Using VASP at the PBEsol level, we calculate the Debye temperature of 13 crystals that contain lithium one at a time until a value of 349.76 K, within 20.00 K, is found.

For each candidate, the mean nearest-neighbour distance is already available from earlier calculations and is reported below.

```
candidate,structure,mean nearest-neighbour distance (Å)
Li2TiWO6,R3,1.895
CsLiBr2,P4/mmm,3.348
Li2GaInTe4,I-4,2.672
LiAuO,Cmme,1.892
LiInCd2Se4,I-42m,2.567
NaLi5Sb2,P3m1,2.758
Li2AlRh,F-43m,2.570
LiMgAlF6,P312,1.858
Li4SeS,P4/mmm,2.493
Li4Zn4Sb3P,P-43m,2.574
LiIO3,P6_3,1.881
NaLiAl2O4,C2/m,1.988
Li6PIO5,F-43m,1.876
```

Earlier results for crystals that contain lithium indicate that those with a larger mean nearest-neighbour distance mostly have a lower Debye temperature, and this trend guides the choice of candidates.

The search starts with LiAuO, yielding 155.28 K.

As this falls short of the target, a crystal with a smaller mean nearest-neighbour distance is chosen next: LiMgAlF6, with 1.858 Å, which gives 638.94 K.

As this exceeds the target, a crystal with a larger mean nearest-neighbour distance is chosen next: LiIO3, with 1.881 Å, which gives 341.72 K.

The target is reproduced within the tolerance, and this crystal is accordingly selected.